One candidate at a time, LDA calculations in VASP 6.6.1 give the density of 15 crystals that contain titanium, until one reaches 7.9 g/cm³ within 0.2 g/cm³.

The mean atomic mass of each candidate is already known and is listed below.

| candidate | structure | mean atomic mass (u) |
|---|---|---|
| TiSi2 | Fddd | 34.7 |
| Ti3Nb | Cu3Au type | 59.1 |
| Ti2AlC | P6_3/mmc | 33.7 |
| TiSb2 | I4/mcm | 97.1 |
| TiO | Pm-3m | 31.9 |
| TiNi | CsCl type | 53.3 |
| NaTiO3 | cubic perovskite | 23.8 |
| TiW | Cmmm | 115.9 |
| Ti3S2 | R32 | 41.5 |
| Ti2Co | cubic Laves | 51.6 |
| Ti3Sn | ReO3 type | 65.6 |
| BaTiO3 | R3m | 46.6 |
| TiBeB | P-6m2 | 22.6 |
| TiNi | P4/mmm | 53.3 |
| Li3Ti2O4 | C2/m | 20.1 |

Earlier results for crystals that contain titanium show that those with a higher mean atomic mass mostly have a higher density. The search uses this to choose the next candidate.

First calculated is Ti3Nb. Its density comes out as 6.0 g/cm³. With the value too low, Ti3Sn follows, with a higher mean atomic mass of 65.6 u. It yields 3.4 g/cm³. Against expectation, Ti3Sn moves the result away from the target. Since mean atomic mass does not account for everything, the search proceeds. To raise the result, the search moves to a higher mean atomic mass, choosing TiW (115.9 u). Its result is 12.6 g/cm³. From the last two results, a linear estimate puts the target at about 90.2 u in mean atomic mass. Among those left, TiSb2 is nearest at 97.1 u, and its result is 7.9 g/cm³. The result is close enough to the target, and the search stops at this crystal.